Which biaxial strain in the (001) plane gives HfTiO4 (C2/m) the band gap we want?

At which biaxial strain in the (001) plane does the band gap of HfTiO4 (C2/m) reach 3.148 eV, within 0.020 eV? We answer this with PBE calculations in CP2K. All calculations start from structures relaxed beforehand with PBEsol. In this exercise, calculations are limited to 0, +1.5, +3 and +4.5 %.

Our first run is at +1.5 %. The result is 3.272 eV.

We are above the target. To find out which direction helps, we run at +3 % as well, which gives 3.162 eV.

That meets the target of 3.148 eV within the tolerance, and the search ends.